### Adjusting strain along [0001] under uniaxial stress to set the volume per atom of BaSi2 (CdI2 type)

The question was at which strain along [0001] under uniaxial stress the volume per atom of BaSi2 (CdI2 type) reached 24.314 Å³, within 0.030 Å³. It was answered with WC calculations in Quantum ESPRESSO 7.5. Runs were available for -2.4, -1.2, 0, +1.2 and +2.4 %, and only for these.

The search began at +1.2 %, which gave 24.816 Å³. The value so far was too high. Because stretching a crystal usually gives it more volume, the next run used 0 %, which gave 24.638 Å³. A straight line through the last two runs reached the target at about -2.2 %. The nearest available setting was -2.4 %, which gave 24.322 Å³. Since this met the target within the tolerance, the search was complete after three runs.